The task is to find, among 10 crystals that contain calcium, a crystal whose formation energy is -2.1473 eV/atom. A deviation of 0.0700 eV/atom is allowed. The calculations use PBE in GPAW 26.7.0, one crystal after another.

Each candidate comes with a known mean atomic mass, shown in the table.

| candidate | structure | mean atomic mass (u) |
|---|---|---|
| CaMgNCl | I-4m2 | 28.5 |
| CaSnO3 | R-3 | 41.4 |
| BaCaMn2O6 | P4/mmm | 38.3 |
| CaCu3Os4O12 | Im-3 | 59.2 |
| CaCd2Sb2 | P-3m1 | 101.7 |
| CaSbBr | Fmmm | 80.6 |
| CaPd5 | P6/mmm | 95.4 |
| CaMgS2 | R-3m | 32.1 |
| CaHgI2F2 | R-3m | 88.7 |
| CaCeZr2O7 | Imma | 43.1 |

What do earlier results tell us? For crystals that contain calcium, the formation energy is mostly higher when the mean atomic mass is higher. We pick candidates with this in mind.

First we calculate CaPd5. This gives -0.3620 eV/atom. The value exceeds the target. Next is BaCaMn2O6, with a lower mean atomic mass, namely 38.3 u. The calculation gives -2.1159 eV/atom. This crystal meets the target of -2.1473 eV/atom. We stop after two runs.